# Screening crystals of space group R-3 that contain oxygen for a required mean nearest-neighbour distance

Target: a mean nearest-neighbour distance of 1.90 Å, within 0.01 Å. Candidates: 14 crystals of space group R-3 that contain oxygen. Method: PET-OMAD-S in UPET 0.3.1, one crystal per run. The table below gives the known mean atomic mass of each candidate.

```
candidate	mean atomic mass (u)
TiZnO3	32
ZrCu2WO6	50
CaSnO3	41
ZrSn3O8	48
Lu2ScAlO6	52
Li8TiO6	13
CaTi4P6O24	23
CrIn6O12	49
Li8HfO6	22
Li8ZrO6	16
SrHfO3	63
MgTiO3	24
AlGaO3	29
Ba2TaBiO6	76
```

For crystals of space group R-3 that contain oxygen, previous results indicate that the mean nearest-neighbour distance mostly rises with the mean atomic mass: a higher mean atomic mass tends to mean a larger mean nearest-neighbour distance. The choice of candidate follows this trend.

The calculation for CaTi4P6O24, our first candidate, returns 1.61 Å.

To bring the value up toward the target, we try a higher mean atomic mass. SrHfO3, at 63 u, gives 2.12 Å.

The last two results, joined by a straight line, indicate a mean atomic mass of about 46 u. The next candidate is therefore ZrSn3O8, whose mean atomic mass of 48 u is closest, and the calculation gives 2.07 Å.

Too high. We move to a crystal with a lower mean atomic mass, namely MgTiO3 (24 u), which gives 1.90 Å.

This crystal meets the target of 1.90 Å within the tolerance, so it is the one we were looking for, found after four runs.